To identify which of 15 crystals of four elements has an effective electron mass of 0.261 mₑ, within 0.020 mₑ, candidates are calculated singly with GLLB-SC in GPAW. The crystal structures had been relaxed beforehand with LDA.

The table lists the band gap of the candidates, as obtained in earlier calculations.

| candidate | structure | band gap (eV) |
|---|---|---|
| Zn5CdHg2S8 | Pm | 2.18 |
| ZnPbTeSe | P3m1 | 0.98 |
| CsPbBr2F | P4/mmm | 3.02 |
| Zn4Si3GeN8 | P1 | 5.01 |
| Mg3Cd4HgTe8 | Pm | 1.78 |
| Zn5CdHg2Te8 | Pm | 1.18 |
| TlBiTeSe | R3m | 0.48 |
| ZnCd3Te2Se2 | Cmm2 | 1.38 |
| Ba4Zr3HfO12 | Im-3m | 6.35 |
| Mg3Cd4HgS8 | Pm | 2.79 |
| Zn5CdTe3Se3 | Cm | 1.47 |
| Sc2ZnSiO6 | I4/m | 4.61 |
| Ge3TeSeS | P3m1 | 0.50 |
| Zn4SiGe3N8 | P1 | 3.82 |
| AlGaIn2As4 | Pmm2 | 1.06 |

In earlier results for crystals of four elements, the effective electron mass is mostly larger when the band gap is larger. This relation is used to select the next candidate. The calculation for Zn5CdHg2S8, chosen first, gives an effective electron mass of 0.181 mₑ. Since the value falls short of the target, a crystal with a larger band gap is chosen next. This is Mg3Cd4HgS8, at 2.79 eV, which gives 0.233 mₑ. From a straight line through the last two results, the target corresponds to a band gap of about 3.12 eV. The nearest candidate left is CsPbBr2F, with 3.02 eV. It gives 0.259 mₑ. This crystal therefore meets the criterion, and the search stops after three runs.